Calculations with PBEsol in the unnamed plane-wave code were used to find the pressure at which the lattice parameter c of ScInW2O8 (P-3m1) came to 6.6331 Å, to within 0.0300 Å. Runs were available for 0, 2, 4, 6 and 8 GPa, and only for these.

The run at 0 GPa came first and yielded 7.2639 Å. The value so far was too high. Because pressure usually shortens the lattice parameters, the next run used 2 GPa, which gave 7.0173 Å. Taking a straight line through the previous two runs, the target lay at about 5.1 GPa. 6 GPa was the nearest setting available and gave 6.7386 Å. A linear estimate from the last two runs put the target at about 7.5 GPa. The run was made at 8 GPa, the closest setting available, and gave 6.6438 Å. The search ended here, since the result was within the tolerance.